Goal: find the thickness of a film with (10-10) faces at which the band gap of MgTe (wurtzite) is 2.400 eV, give or take 0.010 eV. The calculations are done with LDA in VASP 6.6.1. Only a fixed set of settings is available for runs, namely 4, 7.9, 11.9 and 15.8 Å.

The first run, at 7.9 Å, gives 2.469 eV. The value is too high, but one run does not show the direction. We try 4 Å next and get 2.827 eV. The last step went the wrong way, so the next run is on the other side, at 15.8 Å. It gives 2.403 eV. That lands within the tolerance, so we are done after three runs.